At which biaxial strain in the (001) plane does the density of KHf2BiO6 (Amm2) come to 7.94 g/cm³, within 0.01 g/cm³? I answered this with PBE calculations in VASP. The settings are limited to 0, +0.8, +1.6 and +2.4 %, so any run has to use one of them.

I began with a run at 0 % and got 8.08 g/cm³. At this point the result was too high. It is known that stretching a crystal usually lowers its density, and that told me which side to search on. The next setting was +0.8 %, with a result of 8.01 g/cm³. The last two runs put the target at about +1.60 % on a straight line. At +1.6 %, the nearest available setting, I got 7.93 g/cm³. Since this lies within the tolerance, no further runs were needed. The search took three runs in total.